# Tuning the electron affinity of CdTe (zinc blende) by thickness of a film with (110) faces

Task: find the thickness of a film with (110) faces at which CdTe (zinc blende) has an electron affinity of 3.43 eV (tolerance 0.01 eV). Method: HSE06@PBE, in GPAW. The crystal structures were relaxed beforehand with PBEsol. Only the settings 6.9, 9.2, 11.5 and 13.8 Å are available for calculation.

The first run is at 11.5 Å and gives 3.63 eV. Since the value is too high and one run cannot show the direction, the next run is at 13.8 Å. It gives 3.72 eV. Wrong direction. Next run on the other side, at 9.2 Å: 3.54 eV. Right direction, too short. Next run at 6.9 Å: 3.43 eV. This is within the tolerance, and the search ends.

Summary of runs in the sequence carried out:

| thickness (Å) | electron affinity (eV) |
|---|---|
| 11.5 | 3.63 |
| 13.8 | 3.72 |
| 9.2 | 3.54 |
| 6.9 | 3.43 |